### Tuning the Fermi velocity of ZrN (rock salt) by biaxial strain in the (001) plane

Target: a Fermi velocity of 9.991 ×10⁵ m/s for ZrN (rock salt), to within 0.020 ×10⁵ m/s. Variable: biaxial strain in the (001) plane. Calculations: LDA, Elk. The calculations used structures previously relaxed with PBEsol. Calculations are available only at 0, +0.8, +1.6 and +2.4 %.

Starting at 0 %, the value obtained is 10.296 ×10⁵ m/s. The value from the first run, taken at the outermost setting, was too high. This left one side of the range open, and +0.8 % was tried next, with the result 10.137 ×10⁵ m/s. The straight line through the previous two results meets the target at roughly +1.53 %, so the next run is at +1.6 %, the closest setting available. It gives 9.985 ×10⁵ m/s. This meets the target within the tolerance. No further runs were made.